Among 11 films that contain silicon, we are looking for a work function of 5.092 eV, within 0.070 eV, calculating one candidate after another with r2SCAN in the unnamed plane-wave code. Here is the mean nearest-neighbour distance of every candidate, as found in earlier calculations.

```
candidate,crystal structure,film,mean nearest-neighbour distance (Å)
TiTaSi4(010),Amm2,5.3 Å,2.477
Si2GeSnC2(100),I-4m2,6.9 Å,2.003
Zr3Si(110),P4_2/n,7.7 Å,2.765
Pt2Si(10-10),P-62m,5.6 Å,2.368
MoSi2(11-20),P6_222,3.8 Å,2.475
NiPt5SiGe3(010),Amm2,6.9 Å,2.406
BaSi2(10-11),P6/mmm,8.7 Å,2.723
ZrSi2(001),Cmcm,9.2 Å,2.527
Pt2SiGe(100),Pmma,9.9 Å,2.444
NiPt3Si4(010),P2_1/m,8.8 Å,2.328
Zr2HfTiSi4(100),–,"8 Å, Hf at the surface",2.515
```

In earlier results for films that contain silicon, those with a larger mean nearest-neighbour distance have tended to show a smaller work function, and we use that to choose the next candidate.

1. Starting with Pt2SiGe(100), we get a work function of 4.811 eV.
2. Too low. Going to a smaller mean nearest-neighbour distance, we tried Pt2Si(10-10) (2.368 Å) and got 5.213 eV.
3. Going by a linear estimate from the last two results, the target lies at a mean nearest-neighbour distance of about 2.391 Å. The best match left is NiPt5SiGe3(010) at 2.406 Å, giving 4.932 eV.

Here is where things stand: no remaining candidate has a mean nearest-neighbour distance between 2.368 Å and 2.406 Å, which is the window the results and the search rule point to. The nearest value we found was 5.213 eV, for Pt2Si(10-10). That closes the search.